Among 8 crystals that contain zirconium, a crystal with a density within 0.2 g/cm³ of 3.5 g/cm³ is sought. Each candidate is calculated in turn with rev-vdW-DF2, using CP2K 2026.2. The table below gives the known mean atomic mass of every candidate.

```
candidate   structure  mean atomic mass (u)
ZrHfCl8            P2                    55
ZrPtSe2S2        P2/m                    85
ZrAu2          I4/mmm                   162
ZrSnSe4          Cmmm                    88
ZrReS4          P-6m2                    68
ZrMoSiGe         Pmmm                    72
ZrHfTa2Si4       Pmm2                    93
ZrHfCl8           P-1                    55
```

For crystals that contain zirconium, earlier results indicate that the density is mostly higher where the mean atomic mass is higher. The choice of candidates follows this.

1. The search begins with ZrAu2. Its density is 14.3 g/cm³.
2. Above the target, the search moves to a lower mean atomic mass and takes ZrHfCl8 (P2) (55 u). This gives 3.4 g/cm³.

With a result inside the tolerance, this is the crystal sought, found after two runs.